At which pressure does the minimum direct gap of AlGa2N3 (P3m1) reach 2.788 eV, within 0.020 eV? This is answered with PW91 calculations in GPAW 26.7.0. All structures used here come from an earlier relaxation with PBEsol. The available settings are 0, 3, 6, 9 and 12 GPa. Runs at other values are not possible.

Starting at 12 GPa, the value comes out as 2.875 eV. Next run: 6 GPa, which gives 2.701 eV. It was chosen because the first run used a setting at one end of the range and gave too high a value, so all remaining candidates lie on one side. From the last two results, a straight line meets the target at roughly 9.0 GPa. The run at 9 GPa, the closest available, gives 2.790 eV. The result falls within the tolerance. No further runs are needed.